For Mg3ZnO4 (Pm-3m), we searched for the shear strain between [001] and [110] at which the minimum direct gap equals 4.734 eV to within 0.007 eV, using HSE06@PBE as implemented in GPAW 26.7.0. We did not relax the structures again. They had already been relaxed with PBE. Only the settings 0, +1.2, +2.4 and +3.6 % are accessible in these calculations.

The first run, at 0 %, gives 4.872 eV. Because the first run was made at an extreme setting and its value came out too high, the search can move in one direction only. With +1.2 %, the result is 4.829 eV. The linear estimate based on the last two runs is about +3.9 %. At +3.6 %, the nearest setting available, the result is 4.731 eV. This is within the tolerance of the target, and the search ends here.

The following table gives the complete list of runs, kept in the order in which they were done.

| strain (%) | minimum direct gap (eV) |
|---|---|
| 0 | 4.872 |
| 1.2 | 4.829 |
| 3.6 | 4.731 |